Adjustment of biaxial strain in the (001) plane to set the minimum direct gap of Mg2As2O7 (C2/m)

At which biaxial strain in the (001) plane does the minimum direct gap of Mg2As2O7 (C2/m) come to 2.92 eV, within 0.01 eV? Runs with PBEsol in SIESTA 5.4.2 were made to find out. No runs were possible between or beyond the listed settings, which were -2, -1, 0, +1 and +2 %.

The run at 0 % came first and gave 2.82 eV. Too low so far. One run alone could not show the direction, and a second was made at +1 %, with 2.76 eV. From the last two runs, a linear estimate pointed to about -1.7 %. At -2 %, the nearest setting available, the result was 2.92 eV. The result fell within the tolerance, and no further runs were needed.

The following table lists the runs in the order they were made.

```
strain (%),minimum direct gap (eV)
0,2.82
1,2.76
-2,2.92
```